# Adjusting biaxial strain in the (001) plane to reach a chosen band gap in YNbO4 (P2_1/c)

Goal: a band gap of 2.13 eV (tolerance 0.01 eV) for YNbO4 (P2_1/c), by adjusting the biaxial strain in the (001) plane. Method: PBE in SIESTA. The geometries come from a prior relaxation with r2SCAN. My runs are restricted to a fixed set of settings, namely -1.2, 0, +1.2 and +2.4 %.

I began with a run at 0 %, which gave 2.09 eV. The value is below the target. To find the direction, I tried -1.2 %, which gave 2.06 eV. From a straight line through the last two runs I expected the target near +1.6 %. The run at +1.2 %, the nearest setting, gave 2.13 eV. The result lies within the tolerance of the target, so no further runs are needed.

Below I list the complete set of runs described so far, ordered as they were made.

```
strain (%)  band gap (eV)
0                    2.09
-1.2                 2.06
1.2                  2.13
```